# Picking out one of the crystals that contain oxygen with a given minimum direct gap

Which of these 12 crystals that contain oxygen has a minimum direct gap of 5.11 eV, give or take 0.20 eV? We go through them one by one, computing the minimum direct gap with G0W0@PBE in VASP 6.6.1. The crystal structures were relaxed beforehand with r2SCAN, and these calculations start from those structures.

Here is the mean atomic mass for each candidate, known before we start:

| candidate | mean atomic mass (u) |
|---|---|
| MgSnO3 (P4mm) | 38.2 |
| GeSnO4 (C2) | 42.6 |
| ZrHfO4 (P4/mmm) | 55.6 |
| CsClO4 (F-43m) | 38.7 |
| YScAl2O6 (Imm2) | 28.4 |
| CaZnC2O6 (R-3) | 22.5 |
| MgCdGeSnO6 (R3) | 42.4 |
| Al3InO6 (R3) | 29.2 |
| YOF (half-Heusler) | 41.3 |
| SiO2 (Fd-3m) | 20.0 |
| YScSi2O7 (C2) | 27.5 |
| SiO2 (rutile) | 20.0 |

Among earlier results for crystals that contain oxygen, those with a higher mean atomic mass mostly have a smaller minimum direct gap, so that is what guides the choice here.

First up is YScAl2O6, which gives 6.17 eV.

The result is too high, so a crystal with a higher mean atomic mass comes next: MgSnO3, with a mean atomic mass of 38.2 u. It gives 2.72 eV.

Following a straight line through the last two results lands at a mean atomic mass near 31.4 u. Al3InO6, at 29.2 u, is the nearest remaining match, and it gives 5.97 eV.

We were aiming for 5.11 eV, and combining everything computed so far with the rule we searched by, the wanted crystal should have a mean atomic mass between 29.2 u and 38.2 u. The trouble is that no untried candidate lies in that range. Across three runs, the closest value was 5.97 eV, for Al3InO6.